The effective hole mass of crystals of four elements: finding a match to a target

The target is an effective hole mass of 1.6 mₑ, within 0.1 mₑ, among 12 crystals of four elements. Each candidate is calculated separately with PBE in GPAW. Before these calculations, all structures had been relaxed with LDA.

Earlier calculations supply the following values of band gap:

```
candidate,structure,band gap (eV)
Zr2GeSnO8,Immm,1.75
K5AuAsP,P6_3mc,0.69
ScAlInN3,P3m1,1.72
Sc2TiZnO6,R3,3.28
Zn5CdTe3Se3,Cm,0.85
B3SbAsP,P3m1,0.43
Al4Sb2AsP,Ama2,0.92
Li2NbBiO6,R3,1.71
NaLiNb2O6,R3,3.17
Cs2RbTaSe8,I-42m,0.62
AlGaSbAs,R3m,0.55
ZrTiGe2O6,I4mm,1.50
```

The choice is guided by earlier results for crystals of four elements: where the band gap is larger, the effective hole mass is mostly larger as well.

The first result, for B3SbAsP, is 0.3 mₑ. Too low. Moving to a larger band gap, the next candidate is Zr2GeSnO8 (1.75 eV), which yields 1.5 mₑ. This crystal is the one looked for, found after two runs.